### Picking one of the crystals of space group I4/mmm by its maximum zone-centre phonon frequency without LO shift

Question: which of 10 crystals of space group I4/mmm reaches a maximum zone-centre phonon frequency without LO shift of 409.09 cm⁻¹, within 20.00 cm⁻¹? Candidates are taken one by one and calculated with MACE-MPA-0 in MACE. The table below collects the mean nearest-neighbour distance for every candidate, as found in earlier calculations.

| candidate | mean nearest-neighbour distance (Å) |
|---|---|
| CsLaBi | 3.6177 |
| Ce2CuS4 | 2.5174 |
| Ta2MoSi6 | 2.6326 |
| TaNi2 | 2.6010 |
| AlPd8 | 2.7390 |
| K5Sr2As3 | 3.3642 |
| Al2CoRu | 2.5368 |
| SrMnSi2 | 2.6234 |
| Zr3GeO8 | 2.1583 |
| Y2NiO4 | 2.0481 |

The choice is guided by a trend seen earlier for crystals of space group I4/mmm. Those with a larger mean nearest-neighbour distance mostly show a lower maximum zone-centre phonon frequency without LO shift.

Candidate 1 is K5Sr2As3. The calculation gives 142.92 cm⁻¹. The value falls short, so the next choice is AlPd8, with a smaller mean nearest-neighbour distance of 2.7390 Å. It comes out at 204.27 cm⁻¹. The result is too low. We move to a crystal with a smaller mean nearest-neighbour distance, Y2NiO4 (2.0481 Å), which gives 756.17 cm⁻¹. A linear estimate through the last two points gives a mean nearest-neighbour distance of about 2.4826 Å. The remaining crystal closest to that is Ce2CuS4, at 2.5174 Å. It comes out at 403.30 cm⁻¹. So this crystal meets the target 409.09 cm⁻¹, and no further candidates need to be checked.